# Searching among crystals of three elements for a given volume per atom

Our search covers 11 crystals of three elements. The target is a volume per atom of 10.939 Å³ with a tolerance of 0.300 Å³. Each step is one calculation with PET-OMAD-S in UPET. Each candidate comes with a known mean atomic mass, as listed here.

```
candidate  structure  mean atomic mass (u)
Ti3Al4Pt          Pm                    56
ZrTiN2         P-6m2                    42
SiSn3C4        P-43m                    54
NbW3O8          P2/m                    64
SrZrO3          Cmcm                    45
Hf4Si3Ge        Cmmm                   109
Ga2SbAs         P3m1                    84
Mg3ZnAg2    P6_3/mmc                    59
Ta6SiGe         Pm-3                   148
Al2CuIr       P4/mmm                    77
AlBN2            R3m                    16
```

A trend from earlier results guides the choice. Among crystals of three elements, those whose mean atomic mass is higher mostly have a volume per atom that is larger.

The first candidate is Al2CuIr, which gives 13.135 Å³.

That is too high, so next we pick a crystal with a lower mean atomic mass: NbW3O8, at 64 u. It gives 11.146 Å³.

This crystal meets the target of 10.939 Å³. The search took two runs.